Which strain along [010] under uniaxial stress brings the density of HfTa2W2C5 (Imm2) to 14.57 g/cm³ within 0.02 g/cm³? PBEsol runs in VASP decide it. Choice of setting is restricted to -1.2, 0, +1.2 and +2.4 %.

Beginning at +1.2 %: 14.68 g/cm³. Value too high. Because stretching a crystal usually lowers its density, the search moves to +2.4 %. Result: 14.56 g/cm³. This lies within tolerance. No further runs are needed.